## Finding the biaxial strain in the (100) plane at which Zr3N2O3 (Cmc2_1) has the required volume per atom

MACE-MPA-0 calculations in MACE are used to find at which biaxial strain in the (100) plane the volume per atom of Zr3N2O3 (Cmc2_1) equals 14.81 Å³, within 0.03 Å³. The accessible settings are limited to -2, -1, 0, +1 and +2 %, and no intermediate values can be run.

A first run at +2 % yields 15.10 Å³. At this stage the value is too high. Given that stretching a crystal usually gives it more volume, 0 % is the setting to try next, and it gives 14.80 Å³. This meets the target of 14.81 Å³ within the tolerance, and no further runs are needed after two runs. By interpolation, the setting for exactly 14.81 Å³ is about +0.07 %.